The question is at which biaxial strain in the (0001) plane the strain normal to the plane of AlN (wurtzite) equals −0.6 %, to within 0.1 %. It is answered by PBE calculations carried out in VASP. Runs are available only at the following settings: -2, -1, +1 and +2 %.

First run: setting −2 %, result 1.1 %. Because a crystal that is stretched in a plane usually gets thinner across it, and the value obtained so far is too high, the search moves to +1 %. This run gives −0.6 %. This is within the tolerance, and the search ends.